The task is to find, among 14 crystals that contain copper, one whose Debye temperature is 474.2 K within 10.0 K. Calculations use HSE06 in the unnamed code, one crystal at a time.

Known mean atomic masses of the candidates:

\begin{tabular}{lrr}
\hline
candidate & structure & mean atomic mass (u) \\
\hline
Cu2Mo & P6/mmm & 74 \\
CuPd2Sn & P4/mmm & 99 \\
Zr3Al3Cu2Pt & P-62m & 75 \\
MgCu2SiSe2S2 & Fmm2 & 50 \\
Zr2Ti2CuAg & P4mm & 75 \\
CuAg & WC type & 86 \\
Ga2CuAgTe3Se & P1 & 97 \\
Ti3Co4Cu & R-3m & 55 \\
AlCu2Mo & P4/mmm & 63 \\
CuScO2 & R-3m & 35 \\
Ga4Cu2P2Se3S & C2 & 61 \\
BeCu3S4 & P-43m & 41 \\
La2CuAu & P4/mmm & 135 \\
SrCuAuGe2 & I-4m2 & 99 \\
\hline
\end{tabular}

Among crystals that contain copper, a higher mean atomic mass has mostly gone with a lower Debye temperature in earlier results, and the choice follows this. The first candidate is SrCuAuGe2. Its Debye temperature comes out at 275.4 K. That is too low, so a crystal with a lower mean atomic mass is next: CuScO2, at 35 u. It gives 475.2 K. The result for CuScO2, 475.2 K, is within tolerance. In all, two runs.